Which of 17 films that contain germanium has an ionisation energy of 8.2 eV, within 0.1 eV? Candidates are calculated one at a time with PBE in VASP.

The band gap of each candidate is known from earlier calculations. The values are listed below.

```
candidate       crystal structure                     film  band gap (eV)
Mg6SiGe2(100)                Immm                    4.5 Å           0.35
SiGePbC(11-20)                R3m                    3.9 Å           0.82
ZnGeSeC(11-20)                R3m                    3.5 Å           1.57
CsRbGeF6(110)               F-43m                    9.5 Å           5.83
GePb(110)             zinc blende                    4.6 Å           0.32
Si4GeSn(010)                 Imm2          4.0 Å, H-capped           1.53
Ge3SeO5(001)                    –  11 Å, Se at the surface           1.22
Ge2SnPb(11-20)                R3m                    4.5 Å           0.27
HgGeAsN(11-20)               P3m1                    3.9 Å           1.59
TiGe(0001)               P6_3/mmc                    7.6 Å           0.18
GeSn(110)             zinc blende         10.8 Å, H-capped           0.28
TiGeO4(100)                  Cmmm                   13.0 Å           1.62
Ge3Sn(11-20)                 P3m1          4.2 Å, H-capped           2.41
Si3GeC2(100)                   C2                   10.2 Å           0.21
Si5Ge(100)                   Imm2          5.8 Å, H-capped           1.47
MgGeN2(010)                Pna2_1                    6.7 Å           1.94
ZrGeSeO3(001)                   –  11 Å, Se at the surface           0.30
```

For films that contain germanium, earlier results link the band gap to the ionisation energy. Those with a larger band gap mostly have a higher ionisation energy. The search makes use of this trend.

The search starts with GePb(110), which gives 4.3 eV.

Since the value is too low, CsRbGeF6(110) is taken next for its larger band gap of 5.83 eV. The result is 8.2 eV.

This crystal is the one that was sought. Its value matches the target of 8.2 eV within the tolerance.